For In2CdSe4 (I-4), which share of Se replaced by S gives a density of 5.30 g/cm³? A result within 0.05 g/cm³ counts. We find out with r2SCAN in VASP 6.6.1. Only a fixed set of settings can be run: 0, 25, 50, 75 and 100 %.

The first run, at 75 %, gives 4.55 g/cm³.
We are below the target, but one run gives no direction. The second run, at 50 %, gives 4.82 g/cm³.
Using a straight line through the last two runs, we expect the target near 6 %. The closest setting is 0 %, and it gives 5.31 g/cm³.
Good, that is within the tolerance. No more runs are needed.